The question addressed here is which of 12 crystals of space group R-3m reaches an elastic constant C44 of 105.14 GPa, with a tolerance of 4.00 GPa. It is answered by calculating the elastic constant C44 with PET-OMAD-S+D3(BJ) in UPET 0.3.1, candidate by candidate.

For each candidate, the volume per atom is available from earlier work and appears in the table below.

| candidate | volume per atom (Å³) |
|---|---|
| YInN2 | 13.042 |
| Y2Al5InN8 | 10.050 |
| Hf3Ge3N8 | 11.405 |
| ScInN2 | 11.557 |
| Sb2S3 | 22.322 |
| MgCl2 | 20.976 |
| YScAl2N4 | 10.225 |
| YScGa2N4 | 10.765 |
| Y3Sc2N5 | 12.703 |
| Sb2Se3 | 24.823 |
| Sc3In2N5 | 11.428 |
| Y2ScGaN4 | 11.949 |

Among crystals of space group R-3m, earlier results indicate that a larger volume per atom mostly goes with a lower elastic constant C44. The choice of candidates follows this trend.

1. The initial calculation, for ScInN2, returns 94.30 GPa.
2. Too low. The search turns to YScAl2N4, whose volume per atom of 10.225 Å³ is smaller, and finds 131.92 GPa.
3. The straight line defined by the last two results meets the target at a volume per atom of approximately 11.173 Å³. The next calculation is therefore for Hf3Ge3N8, whose volume per atom of 11.405 Å³ is the closest available, and it gives 102.81 GPa.

This is close enough to the target of 105.14 GPa, and the search concludes with this crystal after three runs.